## Finding a wanted density among crystals that contain titanium

The question is which of 16 crystals that contain titanium has a density of 8.612 g/cm³, within 0.200 g/cm³. I calculated the density for one candidate at a time, with SCAN in VASP.

Each candidate's mean atomic mass is already available. I list them below.

| candidate | structure | mean atomic mass (u) |
|---|---|---|
| Sr2TiSnO6 | P4/mmm | 43.8 |
| MgTiO3 | cubic perovskite | 24.0 |
| SrEuTi2O6 | Fm-3m | 43.1 |
| TiNbVN3 | P3m1 | 39.0 |
| TiWC2 | P-4m2 | 63.9 |
| HfTiCrN3 | I4mm | 53.4 |
| SrTi2PbO6 | P4/mmm | 48.7 |
| TiS2 | P4_2/mnm | 37.3 |
| HfTiSO | P3m1 | 68.6 |
| Ti2Al2Cu2PtIr | P-4m2 | 83.0 |
| ZrTiTaSi6 | P2 | 54.3 |
| TiC2 | P6/mmm | 24.0 |
| TiNbCN | P4/mmm | 41.7 |
| Ti4AlInC2 | P-6m2 | 44.7 |
| TiAlCoCu | P4mm | 49.3 |
| Hf3Ti4N7 | R-3m | 58.9 |

For crystals that contain titanium, earlier results link the two properties. Those with a higher mean atomic mass mostly have a higher density. I picked candidates on that basis.

I started with SrEuTi2O6, which gives 6.016 g/cm³. That is too low. So the next candidate has a higher mean atomic mass: TiWC2, at 63.9 u. It gives 8.275 g/cm³. Joining the last two results with a straight line, the target falls at a mean atomic mass of about 67.0 u. Of the remaining crystals, HfTiSO is closest, at 68.6 u. It gives 8.657 g/cm³. That settles it, after three runs in total.